### A target bulk modulus among crystals of space group P4/mmm that contain silicon

Among 13 crystals of space group P4/mmm that contain silicon, which one has a bulk modulus of 173.8 GPa? The tolerance is 8.0 GPa. Candidates are calculated one after another with PET-OMAD-S in UPET.

The table below gives the volume per atom of each candidate, taken from earlier calculations.

```
candidate,volume per atom (Å³)
Hf2SiC,15.46
Nb2SiC,13.84
ZrSiCN,11.00
TiRu2Si,13.07
Y6SiPbC2,22.17
ZrSiN2,11.05
W2SiC,12.91
Mg4SiPb,23.65
ZnRu2Si,12.69
Pt8SiGe3,16.12
CoNiSi4,12.66
La6MgSi,29.48
Mg4SiSn,23.22
```

Earlier results for crystals of space group P4/mmm that contain silicon show that those with a larger volume per atom mostly have a lower bulk modulus. This trend guides the choice of candidates.

First, ZrSiCN is calculated. The result is 191.4 GPa.

This is too high. A crystal with a larger volume per atom is next: CoNiSi4, with 12.66 Å³. It gives 172.0 GPa.

This is the crystal that was looked for. No further candidates need to be checked.